The task is to find which of 13 crystals of space group P6/mmm has a density of states near the Fermi level of 0.27 states/eV per atom, to within 0.04 states/eV per atom. Calculations with PBE in GPAW give the density of states near the Fermi level of one candidate at a time. Before these calculations, the crystal structures had been relaxed with PBEsol. The table below lists the mean atomic mass of each candidate, which is already known.

```
candidate  mean atomic mass (u)
CaGa2                     59.84
CaCu5                     59.63
ScBe5                     15.00
Nb                        92.91
ZrBe5                     22.71
LiC6                      11.29
TiC2                      23.96
LaIr5                    183.34
Ni                        58.69
NbB2                      38.18
TiGa2                     62.44
LaIn3Si2                  89.92
NaRu3Si2                  63.73
```

The search draws on a trend among crystals of space group P6/mmm: in earlier results, those with a higher mean atomic mass mostly show a higher density of states near the Fermi level. We begin with CaGa2 and obtain 0.44 states/eV per atom. That is too high, so the next candidate has a lower mean atomic mass: NbB2, at 38.18 u. It gives 0.33 states/eV per atom. The linear estimate from the two latest results points to a mean atomic mass near 26.37 u. The closest remaining candidate is TiC2, at 23.96 u, which yields 0.33 states/eV per atom. To bring the result down, the next candidate is ZrBe5, whose mean atomic mass of 22.71 u is lower. It gives 0.25 states/eV per atom. The search ends with ZrBe5, whose value of 0.25 states/eV per atom meets the target after four runs.